Among 8 crystals of three elements, we look for one with a bulk modulus of 183 GPa, within 5 GPa. The bulk modulus is calculated with PBE+rVV10L in VASP for one candidate after another. The volume per atom of each candidate is known from earlier calculations and is listed below.

| candidate | volume per atom (Å³) |
|---|---|
| Sc3GaGe (Pm-3m) | 25.0 |
| Zn2TeSe (P3m1) | 26.1 |
| SiCO4 (F-43m) | 13.5 |
| Sc3GaC (Pm-3m) | 17.9 |
| Sc3GaSi (Pm-3m) | 24.3 |
| Ti3InN4 (Pm-3m) | 10.5 |
| In2AsP (P-4m2) | 27.6 |
| Ga2AsP (P-4m2) | 21.9 |

We let earlier results for crystals of three elements guide the choice. In those, a larger volume per atom mostly came with a lower bulk modulus.

First we calculate Sc3GaGe and find 60 GPa. We fall short of the target, so the next candidate is SiCO4, with a smaller volume per atom of 13.5 Å³. Its result is 180 GPa. The search is finished, since this crystal comes close enough to 183 GPa. It took two runs.